You wanted to know which of the 9 crystals of space group R-3m has an effective hole mass of 0.717 mₑ, within 0.010 mₑ. Since the effective hole mass has to be calculated for one candidate at a time, I ran them one after another with PBE in CP2K 2026.2. The geometries come from an earlier relaxation with PBEsol, not from these calculations.

The table below lists the band gap of each candidate, taken from earlier calculations.

<table>
<tr><th>candidate</th><th>band gap (eV)</th></tr>
<tr><td>Y2ScGaN4</td><td>0.6</td></tr>
<tr><td>Y4InN5</td><td>0.7</td></tr>
<tr><td>Zr4HfO10</td><td>3.5</td></tr>
<tr><td>Sc2InB2N5</td><td>0.5</td></tr>
<tr><td>Sc3Ga2N5</td><td>0.9</td></tr>
<tr><td>Li2HCl</td><td>4.1</td></tr>
<tr><td>Y3In2N5</td><td>0.9</td></tr>
<tr><td>SiGe5N8</td><td>2.2</td></tr>
<tr><td>Y2Sc2InN5</td><td>0.5</td></tr>
</table>

Among crystals of space group R-3m, a larger band gap has mostly gone with a larger effective hole mass in earlier results, which helped decide which candidate to try.

I started with Li2HCl, whose effective hole mass came out at 0.775 mₑ. That is too high, so next I took a crystal with a smaller band gap: Zr4HfO10, whose band gap is 3.5 eV. It gave 0.715 mₑ. That makes this crystal the one being looked for, and the search stops here.